The question is simple: for which biaxial strain in the (001) plane does the mean nearest-neighbour distance of HfTiO4 (I-4m2) come to 1.9851 Å, within a margin of 0.0006 Å? Calculations with PBEsol in VASP 6.6.1 supply the answer. Any answer has to come from a short list, since runs are available at -1, 0, +1 and +2 % and nowhere in between.

The opening run is made at 0 % and returns 1.9777 Å. At this point the value is too low. It is well established that stretching a crystal usually moves its atoms apart, so +1 % is the sensible next step. It gives 1.9810 Å. The linear estimate from the two latest runs is about +2.2 %. Running at +2 %, the nearest possible setting, gives 1.9850 Å. This falls within the tolerance of the target, and the search ends after three runs.